## Screening crystals of space group P-4m2 that contain sulfur for a specified band gap

The aim here is to identify, among 8 crystals of space group P-4m2 that contain sulfur, a crystal whose band gap equals 4.2 eV within 0.1 eV. Candidates are calculated one after another with GLLB-SC in GPAW. The structures used here are those obtained from a previous relaxation with PBE. The mean atomic mass of each candidate, already known, is listed in the following table.

| candidate | mean atomic mass (u) |
|---|---|
| Cd2SeS | 84 |
| ZrHfS4 | 66 |
| Cd2TeS | 96 |
| Zn2SeS | 60 |
| Zn2SO | 45 |
| Be2SeS | 32 |
| CdZnS2 | 60 |
| Zn2TeS | 73 |

Earlier results for crystals of space group P-4m2 that contain sulfur show that those with a higher mean atomic mass mostly have a smaller band gap, and this guides the choice of candidates. For Zn2SO, the first candidate, the calculation yields 1.6 eV. The result lies below the target. A candidate with a lower mean atomic mass is therefore selected, namely Be2SeS, at 32 u, and its calculation yields 4.1 eV. The calculation for Be2SeS gives 4.1 eV, which meets the target after two runs.